## Searching among crystals with the half-Heusler structure for a chosen lattice parameter a

This study searches among 10 crystals with the half-Heusler structure for one with a lattice parameter a of 6.4490 Å, to within 0.0300 Å, calculating candidates one by one with SevenNet-0 in SevenNet 0.13.0.

The mean atomic mass of each candidate is known beforehand and appears in the table below.

\begin{tabular}{lr}
\hline
candidate & mean atomic mass (u) \\
\hline
HfNiSi & 88.42 \\
TiNiSn & 75.09 \\
MnNiAs & 62.85 \\
NaInO & 51.27 \\
ErCuSn & 116.51 \\
NaAgO & 48.95 \\
LiAgO & 43.60 \\
AlInAu & 112.92 \\
HfZnSb & 121.88 \\
KAgO & 54.32 \\
\hline
\end{tabular}

Among crystals with the half-Heusler structure, a higher mean atomic mass has mostly gone together with a larger lattice parameter a in earlier results, and the search uses this as a guide.

Starting with TiNiSn, we obtain 5.9475 Å.

To raise the value toward the target, we move to a higher mean atomic mass with AlInAu, whose mean atomic mass is 112.92 u. Its result is 6.3914 Å.

Joining the last two results with a straight line points to a mean atomic mass of about 117.83 u. Among those still untried, ErCuSn (116.51 u) is nearest, and its result is 6.4454 Å.

This crystal is therefore the one that was looked for, and the search ends here.